Finding the biaxial strain in the (0001) plane that gives ZrTiN2 (R-3m) the wanted in-plane stress

The question is simple to state: what biaxial strain in the (0001) plane gives ZrTiN2 (R-3m) an in-plane stress of 3.52 GPa, to within 0.70 GPa? Calculations with SevenNet-l3i5 in SevenNet provide the answer. I can only run the calculation at the following settings: -1.6, -0.8, +0.8 and +1.6 %.

I start with a run at -0.8 % and obtain -3.30 GPa.

My result is too low at this point. Since more stretching needs more tensile stress, the next setting should be +1.6 %. It gives 6.23 GPa.

Fitting a straight line through the two latest runs, I estimate +0.92 %. At +0.8 %, the closest setting available, the value is 3.18 GPa.

This result lies within the tolerance of the target value, so no further run is needed.